In this example we wanted to know at which share of Sn replaced by Zr the density of SnO2 (C2/m) reached 4.45 g/cm³, within 0.06 g/cm³. We answered this with optPBE-vdW calculations in VASP 6.6.1. We could only run calculations at 0, 25, 50, 75 and 100 %, so we limited the search to these settings.

At 25 %, the first calculation gave 5.37 g/cm³. The value was above the target, but a single run did not show the direction to move in. We tried 0 % next and got 5.70 g/cm³. A linear estimate from the last two runs put the target near 95 %. We used 100 %, the closest setting we could take, and obtained 4.49 g/cm³. This was within the tolerance, so the search stopped here.